The aim is to find, among 8 crystals that contain silicon, a crystal whose band gap is 1.438 eV within 0.200 eV. Each candidate is calculated in turn with PBEsol+D3(BJ) in Quantum ESPRESSO. The crystal structures were relaxed beforehand with PBEsol.

Each candidate comes with a known mean atomic mass:

| candidate | mean atomic mass (u) |
|---|---|
| SiGeO4 (P2_1/c) | 27.45 |
| Mg3ZnSiGeO8 (P3m1) | 26.21 |
| MgSiSb2 (Pna2_1) | 73.98 |
| Si2GeO6 (C222) | 24.98 |
| Si3N4 (P6_3/m) | 20.04 |
| Mg2SiGeO6 (Cm) | 24.53 |
| SiO2 (P3_121) | 20.03 |
| Mg3ZnSi2O8 (P-3m1) | 23.03 |

Earlier results for crystals that contain silicon link mean atomic mass and band gap: where the mean atomic mass is higher, the band gap is mostly smaller. This rule guides the search.

First up is Mg2SiGeO6, with a result of 0.549 eV.

That lies below the target. Choosing a lower mean atomic mass leads to SiO2, at 20.03 u, which gives 5.724 eV.

By a straight line through the last two results, the target lies at a mean atomic mass of roughly 23.76 u. Next is Mg3ZnSi2O8 (23.03 u), with a result of 4.030 eV.

No untried candidate has a mean atomic mass between 23.03 u and 24.53 u, which is where the results so far and the search rule put the wanted crystal. The search therefore stops. Its closest result was 0.549 eV, for Mg2SiGeO6.